## Finding the pressure at which TiSi (Pnma) reaches a wanted lattice parameter b

Using VASP 6.6.1 with PBE, we search for the pressure at which the lattice parameter b of TiSi (Pnma) equals 3.6089 Å, allowing 0.0020 Å. Runs can be performed at 0, 2, 4 and 6 GPa, but not at any intermediate setting.

Our first run is at 0 GPa and gives 3.6482 Å. So far the value is too high. We know that pressure usually shortens the lattice parameters, so the search continues with 2 GPa and obtains 3.6341 Å. A linear estimate from the last two results points to about 5.6 GPa, so we run at 6 GPa and obtain 3.6081 Å. That result meets the target of 3.6089 Å within the tolerance, and we stop after three runs.